## Cu2ZnSnS4 (I-4): setting the volume per atom by biaxial strain in the (001) plane

At which biaxial strain in the (001) plane does Cu2ZnSnS4 (I-4) reach a volume per atom of 19.44 Å³, to within 0.02 Å³? This is settled by r2SCAN calculations run in VASP 6.6.1. Available settings for the runs: -2.4, -1.6, -0.8 and 0 %, and no others.

Run 1, at -0.8 %, comes out at 19.69 Å³.

Result too high at this point. It is known that stretching a crystal usually gives it more volume. Following that, -2.4 % was tried and gave 19.44 Å³. This meets the tolerance. Search finished.